The share of As replaced by P required for a chosen linear thermal expansion coefficient at 300 K in YAs (rock salt)

Our task is to locate the share of As replaced by P that brings the linear thermal expansion coefficient at 300 K of YAs (rock salt) to 8.9 ×10⁻⁶/K, within 0.1 ×10⁻⁶/K, by means of PBEsol calculations in VASP 6.6.1. The search is restricted to the settings at which runs can be performed, namely 0, 25, 50, 75 and 100 %.

The calculation at 75 %, our starting point, gives 9.2 ×10⁻⁶/K.
The value exceeds the target, but one run does not tell us which way to proceed. We therefore try 100 %, which gives 8.9 ×10⁻⁶/K.
This agrees with the target within the tolerance, and the search concludes.